**Finding the thickness of a film with (110) faces that gives CdS (zinc blende) a set minimum direct gap**

The task was to find the thickness of a film with (110) faces that brought the minimum direct gap of CdS (zinc blende) to 1.694 eV, within 0.040 eV. Calculations were done with PBE in Quantum ESPRESSO. The available runs covered 4.2, 8.4, 12.6 and 16.8 Å and no other settings.

The search began at 12.6 Å, with a result of 1.491 eV.

As the value was too low and the direction unclear, we made a second run at 8.4 Å. The result was 1.673 eV. This met the target of 1.694 eV within the tolerance after two runs in total.